Search over pressure for a chosen maximum zone-centre phonon frequency without LO shift of TiO2 (I4_1/amd)

For TiO2 (I4_1/amd) we search for the pressure that gives a maximum zone-centre phonon frequency without LO shift of 629.94 cm⁻¹ within 1.00 cm⁻¹. Each run is a PBEsol calculation in VASP 6.6.1. Calculations can be done at 0, 2.5, 5 and 7.5 GPa, and at no other setting.

Our first setting is 0 GPa. It gives 621.66 cm⁻¹. The first run sat at one end of the available range and came out too low, so only settings on one side remain. The next run uses 5 GPa and gives 639.93 cm⁻¹. From the last two runs, a straight line predicts the target at roughly 2.3 GPa. The nearest setting on offer is 2.5 GPa. It yields 630.57 cm⁻¹. The result lies within the tolerance, and we stop the search at this point.

Below is the full list of runs, in the same order as they were made.

| pressure (GPa) | max. phonon at Γ, no LO shift (cm⁻¹) |
|---|---|
| 0 | 621.66 |
| 5 | 639.93 |
| 2.5 | 630.57 |